Calculations with UPET at the PET-OMAD-S level are employed to determine the pressure at which the lattice parameter a of MgGeO3 (R-3) equals 4.934 Å within 0.004 Å. In practice this question can only be addressed at 0, 4, 8 and 12 GPa, since these are the only settings at which runs are possible.

The search begins at 12 GPa, where the result is 4.882 Å.
The result so far was too low, and since pressure usually shortens the lattice parameters, the next run used 8 GPa, which gave 4.907 Å.
The last two results, joined by a straight line, point to a setting of about 3.7 GPa. The nearest one, 4 GPa, gives 4.934 Å.
As this result falls within the tolerance around the target of 4.934 Å, the search stopped at this point.